## The minimum direct gap of crystals that contain boron: looking for a target value

Out of 9 crystals that contain boron, I looked for one with a minimum direct gap of 5.5 eV, within 0.2 eV. Each candidate was calculated in turn using TASK in GPAW 26.7.0. The crystal structures had already been relaxed with PBE before these calculations were done. The following table lists the known mean atomic mass of each candidate.

```
candidate    structure  mean atomic mass (u)
BC2N              Pmm2                  12.2
ScBN2             P3m1                  20.9
InBN2             P3m1                  38.4
Al3BN4            P3m1                  18.5
BAs           wurtzite                  42.9
AlBN2             P3m1                  16.5
BAs        zinc blende                  42.9
BP         zinc blende                  20.9
B3Sb2As           P3m1                  58.5
```

For crystals that contain boron, earlier results suggest that a higher mean atomic mass usually goes with a smaller minimum direct gap. This trend helped to decide which candidate to try next.

For the first candidate, AlBN2, the minimum direct gap is 6.1 eV.

Since the result is too high, I moved to ScBN2, whose mean atomic mass is higher at 20.9 u, and this gives 3.0 eV.

Based on a straight line through the last two results, the mean atomic mass needed is about 17.4 u. The closest remaining candidate is Al3BN4 (18.5 u), giving 5.4 eV.

Al3BN4 meets the target with 5.4 eV, so the search ended after three runs.